# Searching among films with (11-20) faces for a chosen electron affinity

The question is which of 12 films with (11-20) faces has an electron affinity of 3.350 eV, to within 0.040 eV. Candidates are calculated one after the other with r2SCAN in GPAW. Before these calculations, all structures had been relaxed with PBE. The table below lists the band gap for each candidate. These values come from earlier calculations.

| candidate | crystal structure | film | band gap (eV) |
|---|---|---|---|
| LiGaS2(11-20) | R3m | 9.0 Å | 2.236 |
| GaInAsN(11-20) | P3m1 | 7.6 Å | 0.770 |
| MgCdTe2(11-20) | P3m1 | 7.0 Å | 2.557 |
| GaInP2(11-20) | P3m1 | 8.1 Å | 1.963 |
| BN(11-20) | wurtzite | 7.7 Å | 4.540 |
| In2B2SbP3(11-20) | – | 7 Å, Sb at the surface | 0.556 |
| Al2GaAsP2(11-20) | P3m1 | 3.9 Å | 2.369 |
| CuAgCl2(11-20) | P3m1 | 7.9 Å | 1.626 |
| ScH2Cl(11-20) | P6/mmm | 7.1 Å | 1.506 |
| ScCuS2(11-20) | P3m1 | 5.6 Å | 1.181 |
| SiGe(11-20) | P-3m1 | 9.9 Å, H-capped | 1.355 |
| GaAlP2(11-20) | P3m1 | 7.8 Å | 2.114 |

Among films with (11-20) faces, a larger band gap mostly goes with a smaller value of the electron affinity, according to earlier results. The search uses this relation. First, ScH2Cl(11-20) is examined. Its electron affinity is 4.120 eV. The target lies below this value. The next crystal should have a larger band gap, and MgCdTe2(11-20), at 2.557 eV, is chosen. Its result is 3.343 eV. This crystal is therefore the one sought, and the search ends.